Goal: the pressure where TaN (WC type)'s lattice parameter c comes to 2.8546 Å, within 0.0010 Å. Calculations are done with MS2 in VASP. Runs are possible only at 0, 3, 6 and 12 GPa.

We begin at 0 GPa and get 2.8809 Å. The current value is too high. Physics tells us that pressure usually shortens the lattice parameters. This points to 6 GPa, which gives 2.8673 Å. A straight line through the last two runs reaches the target at about 11.6 GPa. The nearest available setting is 12 GPa. It gives 2.8549 Å. That is close enough. The search took three runs.

Here are all the runs, in the order in which they were made.

| pressure (GPa) | c (Å) |
|---|---|
| 0 | 2.8809 |
| 6 | 2.8673 |
| 12 | 2.8549 |